It is asked which of 12 single layers that contain sulfur has an ionisation energy of 5.437 eV, within 0.060 eV. The ionisation energy is calculated with r2SCAN+rVV10 in VASP 6.6.1 for one candidate at a time. All calculations were performed on structures that had been relaxed with r2SCAN beforehand. For each candidate, the band gap has already been calculated. The values are given below.

```
candidate	band gap (eV)
Zr2TeSe2S	0.38
ZrS2	1.57
Ga2InSe2S	2.24
ZrTiSn2S8	0.48
Zr2SeS3	1.21
Mo2SeS3	1.67
HfS2	1.69
ZrHf3Te2Se4S2	0.42
Hf3Te2Se3S	0.39
Hf2TeSe2S	0.46
Hf2Se3S	1.14
W2SeS3	1.85
```

For single layers that contain sulfur, a larger band gap has mostly been found to go with a higher ionisation energy in earlier results, and the choice of the next candidate is guided accordingly. The calculation is first performed for W2SeS3, yielding an ionisation energy of 5.777 eV. This result is too high, so a crystal with a smaller band gap is taken next: ZrS2, with a band gap of 1.57 eV. It gives 6.812 eV. The result for ZrS2 moved away from the target, contrary to the rule of thumb, so the band gap evidently does not account for everything. The search is continued. A crystal with a smaller band gap is needed because the last value is too high. The choice falls on Zr2TeSe2S (band gap 0.38 eV), which gives 5.405 eV. Since this value lies within the tolerance, the crystal is identified as the one that was sought, three runs having been made in all.